## Searching among crystals that contain tin for a wanted maximum zone-centre phonon frequency without LO shift

Among 16 crystals that contain tin, we look for one with a maximum zone-centre phonon frequency without LO shift of 999 cm⁻¹, to within 40 cm⁻¹. Calculations use PBEsol in VASP 6.6.1, one candidate per run. We start from the mean nearest-neighbour distance of each candidate, known from earlier calculations:

```
candidate,structure,mean nearest-neighbour distance (Å)
SnPb2C3,Imm2,2.21
CdAuSn,P6_3/mmc,2.87
LuHgSn,half-Heusler,2.94
Li2ZnSnS4,I-42m,2.36
Si3SnO8,P2/m,1.81
GeSn3S4,R3m,2.65
Si4GeSnN8,Pm,1.76
HfSnO4,I4_1/amd,1.97
SnPb2SeS2,P-3m1,2.94
InSn3,Cu3Au type,3.34
SiGeSn2O8,C2,1.74
SnPb3Te4,R3m,3.18
SnF2,P4_12_12,2.13
Si2GeSnO8,Cmmm,1.83
Si5Sn2C,P-42m,2.18
Si9Sn,Imm2,2.37
```

Among crystals that contain tin, a larger mean nearest-neighbour distance has mostly gone with a lower maximum zone-centre phonon frequency without LO shift in earlier results, and this guides which candidate we try.

First up is GeSn3S4, which gives 214 cm⁻¹. That's too low, so next is a crystal with a smaller mean nearest-neighbour distance: SiGeSn2O8, at 1.74 Å. It gives 990 cm⁻¹. The result is close enough to 999 cm⁻¹, so we have found the crystal we were after.